# Choice of biaxial strain in the (111) plane for a target strain normal to the plane in BN (zinc blende)

The biaxial strain in the (111) plane at which the strain normal to the plane of BN (zinc blende) equals 0.17 %, to within 0.02 %, is found by calculations in GPAW with PW91. The calculations are restricted to the settings -1, -0.5, +0.5 and +1 %.

The search begins at +0.5 %, where the value is -0.08 %. The last result is too low, and a crystal that is stretched in a plane usually gets thinner across it. Accordingly, -1 % is tried next. It yields 0.16 %. This meets the target 0.17 % within the tolerance. The search ends, having taken two runs.